The task is to find, among 8 crystals of two elements, a crystal whose density is 5.92 g/cm³ within 0.20 g/cm³. Calculations with PBE in VASP treat one candidate after another. The candidates and their known mean atomic masses are as follows.

| candidate | structure | mean atomic mass (u) |
|---|---|---|
| CaRu3 | Cu3Au type | 85.82 |
| AuW | rock salt | 190.41 |
| SnF3 | Pm-3n | 43.93 |
| LiS3 | P6/mmm | 25.78 |
| Sc2Ru | antifluorite | 63.66 |
| Ti4Ga | Im-3m | 52.24 |
| ZnSe3 | Im-3m | 75.57 |
| Ge3N | P6_3/mcm | 57.97 |

Within crystals of two elements, earlier results link a higher mean atomic mass to a higher density in most cases. This points the search to the next candidate.

We begin with Ti4Ga. Its density comes out as 4.33 g/cm³. Too low. The next candidate should have a higher mean atomic mass, so we take ZnSe3 (75.57 u). Its result is 5.97 g/cm³. The search stops here, since this crystal meets the requirement. It took two runs.